## The formation energy of crystals that contain niobium and how to select by it

The task is to pick from 11 crystals that contain niobium the one whose formation energy comes within 0.08 eV/atom of −0.76 eV/atom. Calculations with MS2 in VASP 6.6.1 are run for one candidate at a time.

Before any calculation, the mean atomic mass of all candidates is known. It is listed below.

```
candidate	structure	mean atomic mass (u)
NbPb2BiO6	Pmm2	81.23
LiNbS3	R3c	39.21
NbAs	I4_1md	83.91
Ta3NbC4	Cmmm	85.47
KNbO3	P4mm	36.00
TaNb	Cmmm	136.93
TaNbAg2O6	R-3	58.56
ZrNbCN	P4/mmm	52.54
NaNbO3	cubic perovskite	32.78
NbCrN2	P-6m2	43.23
Na2TaNbO6	R-3	41.58
```

Earlier results give a useful hint here. For crystals that contain niobium, a higher mean atomic mass mostly goes together with a higher formation energy, so we can use the mean atomic mass of each candidate to guide the choice.

Beginning with NaNbO3, we find −2.48 eV/atom. This is too low, so we turn to a crystal with a higher mean atomic mass: Ta3NbC4, whose mean atomic mass is 85.47 u. It gives −0.55 eV/atom. Joining the last two results by a straight line, we expect the target near a mean atomic mass of 79.74 u. The closest remaining candidate is NbPb2BiO6, at 81.23 u, which yields −1.68 eV/atom. Since the result is too low, we choose NbAs, whose mean atomic mass of 83.91 u is higher. The calculation gives −0.76 eV/atom. With this result the search ends, since the crystal matches the target of −0.76 eV/atom.